Calculations with PBE in VASP 6.6.1 are used to find the pressure at which K2LuAgCl6 (Fm-3m) has a volume per atom of 29.53 Å³, to within 0.20 Å³. At settings other than 0, 1, 2 and 4 GPa, no runs could be done.

A first run at 2 GPa results in 27.78 Å³.

Up to this point the value was too low. It is known that pressure lowers the volume per atom, so the search moved to 0 GPa and obtained 29.64 Å³.

The result lies close enough to 29.53 Å³ to count as a match, and the search stopped here.